## Search over biaxial strain in the (100) plane for a given mean nearest-neighbour distance of NaNbO3 (P4/mbm)

Which biaxial strain in the (100) plane brings the mean nearest-neighbour distance of NaNbO3 (P4/mbm) to 2.0746 Å, within 0.0010 Å? Calculations with PBEsol, done in VASP, settle this. The available settings are -1, -0.5, 0, +0.5 and +1 %. No other setting can be run.

At +0.5 %, the first run gives 2.0864 Å.

Result so far: too high. From physics, stretching a crystal usually moves its atoms apart. The search therefore continues with -0.5 %, which gives 2.0749 Å. This is within the tolerance. The search ends.